The question is at which pressure the Fermi velocity of LaCdCuAu (F-43m) reaches 4.621 ×10⁵ m/s, within 0.009 ×10⁵ m/s. Calculations with PBE in VASP 6.6.1 answer it. The crystal structures had been relaxed beforehand with PBEsol. Runs are available only at the following settings: 0, 2, 4, 6 and 8 GPa.

The search starts at 0 GPa. The value there is 4.515 ×10⁵ m/s. The opening run used the extreme setting at one end. Its value lay below the target. The remaining candidates all lie on one side of it. Of these, 2 GPa comes next. It yields 4.574 ×10⁵ m/s. The last two runs define a straight line. It meets the target at about 3.6 GPa. At 4 GPa, the nearest setting, the value is 4.615 ×10⁵ m/s. This is close enough to the target. No further runs are needed.

The following table records each run described above, from first to last.

| pressure (GPa) | mean Fermi velocity (×10⁵ m/s) |
|---|---|
| 0 | 4.515 |
| 2 | 4.574 |
| 4 | 4.615 |